### Pressure as a control on the mean nearest-neighbour distance of AlGaAsP (Pmc2_1)

I now ask what pressure brings the mean nearest-neighbour distance of AlGaAsP (Pmc2_1) to 2.3831 Å, allowing a tolerance of 0.0010 Å. To find out, I carried out a series of GFN1-xTB calculations in tblite. Calculations are available only at the following settings: 0, 0.5, 1, 1.5 and 2 GPa.

The run at 0 GPa, with which I began, gives 2.4000 Å.

The search has so far produced a value that is too high. As pressure usually brings the atoms closer together, the setting to try next is 0.5 GPa. Its result is 2.3942 Å.

On a linear estimate from the last two runs, the target lies at about 1.46 GPa. The next run was therefore at 1.5 GPa, which is as close as the settings allow, and it gives 2.3835 Å.

With this result inside the tolerance, no further runs are needed. The search took three runs.